The question is which share of Al replaced by Sn brings the lattice parameter b of TiNbAl6 (Cmmm) to 8.5990 Å, within 0.0040 Å. Calculations with r2SCAN in the unnamed code answer it. The available settings are 0, 2.78, 4.17 and 16.67 %. No others can be run.

The search starts at 16.67 %. The result is 8.6779 Å. The first setting lay at the edge of the range. The resulting value was too high. The search could only continue in one direction. It continued with 2.78 %. The value there is 8.5977 Å. This is within the tolerance. The search ends. An interpolation between the runs places an exact 8.5990 Å at about 3.01 %.